The share of Br replaced by Cl at which the volume per atom of CsLiBr2 (P4/nmm) reaches 30.241 Å³, within 0.200 Å³, is determined from revPBE+D3(BJ) calculations performed with CP2K. The accessible settings were limited to 0, 25, 50, 75 and 100 %, and no intermediate values were considered.

An initial run at 50 % yields 31.602 Å³. This exceeds the target, and with only one run available the direction of change is unknown. A run at 0 % gives 33.563 Å³. Linear estimation based on the last two runs gives a setting of about 85 %. The run at 75 %, the closest available, results in 30.237 Å³. This result is within the tolerance, so the search was concluded.